For Zn2SeS (Cm), we search for the biaxial strain in the (100) plane that gives a volume per atom of 21.705 Å³ within 0.030 Å³, calculating each setting with MACE-MPA-0 in MACE 0.3.16. Keep in mind that calculations are available only at -1, -0.5, 0, +0.5 and +1 %, so the answer has to be one of these settings.

Starting at 0 %, we find 21.920 Å³. So far the result is too high. Recall that stretching a crystal usually gives it more volume. Following that, we try -1 % next and obtain 21.614 Å³.

Fitting a straight line to the last two results suggests -0.70 %. Rounding to the nearest available setting, we run -0.5 % and get 21.767 Å³. Between -1 % and -0.5 % there is no further setting to try, and neither of them is within the tolerance of the target, which lies between their results. The best we can report is -0.5 %, giving 21.767 Å³. If we draw a straight line between the two results, it crosses 21.705 Å³ near -0.70 %.